## Looking through crystals of space group Fm-3m for a given volume per atom

Which of these 10 crystals of space group Fm-3m has a volume per atom of 9.97 Å³, within 0.60 Å³? I answered this with LDA calculations in the unnamed code, one candidate after another.

The candidates and their mean atomic masses, which are already known:

\begin{tabular}{lr}
\hline
candidate & mean atomic mass (u) \\
\hline
AlNi3 & 51 \\
Cs2InAgCl6 & 70 \\
YbH3 & 44 \\
AlCu3 & 54 \\
FeNi3 & 58 \\
LaH3 & 35 \\
Ta3Ru & 161 \\
InSb3 & 120 \\
Mg2Sn & 56 \\
MgRe3 & 146 \\
\hline
\end{tabular}

In earlier results for crystals of space group Fm-3m, the mean atomic mass and the volume per atom mostly rise together, with a higher mean atomic mass usually meaning a larger volume per atom. This guides my choice. The first candidate is Mg2Sn, and its volume per atom comes out as 24.66 Å³. That is too high, so I take a crystal with a lower mean atomic mass: LaH3, with 35 u. It gives 10.21 Å³. That matches the target of 9.97 Å³, so the search ends here after two runs.